**ZnSiAs2 (I-42d): search over biaxial strain in the (100) plane for a target volume per atom**

Target for ZnSiAs2 (I-42d): a volume per atom of 20.697 Å³, within 0.040 Å³. I change the biaxial strain in the (100) plane and calculate each setting with PBEsol in VASP 6.6.1. Runs are possible at -3, -2, -1 and 0 % and at no other setting.

At 0 % the result is 21.379 Å³. So far the result is too high. I know that stretching a crystal usually gives it more volume, so the next setting to try was -2 %. It gave 20.917 Å³. By a straight line through the last two results, the target lies at about -3.0 %. I ran the nearest setting, -3 %, and got 20.679 Å³. That matches 20.697 Å³ within tolerance. Done.